Reaching a chosen minimum direct gap in InSe (P6_3/mmc) by adjusting the pressure

The target is a minimum direct gap of 0.441 eV (within 0.006 eV) for InSe (P6_3/mmc). Calculations with PBE+D3(BJ) in VASP locate the required pressure. The accessible settings are limited to 0, 0.5, 1, 1.5 and 2 GPa.

Starting from 0.5 GPa, the result is 0.376 eV.

The value falls short of the target. Since a single run gives no direction, we try 0 GPa next, obtaining 0.357 eV.

Linear estimation from the last two points suggests about 2.21 GPa, so 2 GPa is run next, yielding 0.484 eV.

Following a straight line through the latest pair of runs points to roughly 1.32 GPa. The calculation at 1.5 GPa returns 0.444 eV.

Since this matches the target of 0.441 eV within the tolerance, no further runs are needed.